## Screening of crystals of three elements for Debye temperature

The objective is to find, among 11 crystals of three elements, a crystal whose Debye temperature is 628 K within 20 K. Each candidate is calculated separately with rVV10 in VASP. The mean atomic masses of the candidates are known beforehand and are tabulated below.

<table>
<tr><th>candidate</th><th>structure</th><th>mean atomic mass (u)</th></tr>
<tr><td>GeSnS2</td><td>P4/mmm</td><td>64</td></tr>
<tr><td>BaSiO3</td><td>cubic perovskite</td><td>43</td></tr>
<tr><td>Ge4SeS3</td><td>R3m</td><td>58</td></tr>
<tr><td>GeSnTe2</td><td>P4/mmm</td><td>112</td></tr>
<tr><td>Mg3BN3</td><td>P4/mmm</td><td>18</td></tr>
<tr><td>PbZrO3</td><td>cubic perovskite</td><td>69</td></tr>
<tr><td>HfPbO3</td><td>cubic perovskite</td><td>87</td></tr>
<tr><td>PdSeS</td><td>P2_1/c</td><td>72</td></tr>
<tr><td>SnPbO3</td><td>cubic perovskite</td><td>75</td></tr>
<tr><td>GeSnSe2</td><td>P4/mmm</td><td>87</td></tr>
<tr><td>BaTiO3</td><td>cubic perovskite</td><td>47</td></tr>
</table>

For crystals of three elements, earlier results indicate that the Debye temperature is mostly lower where the mean atomic mass is higher. This trend is used to select the next candidate.

The first candidate is BaTiO3, whose Debye temperature comes out as 598 K.

Since the result falls short of the target, the next candidate should have a lower mean atomic mass. This is BaSiO3 (43 u), which gives 635 K.

The crystal sought has thus been found after two runs.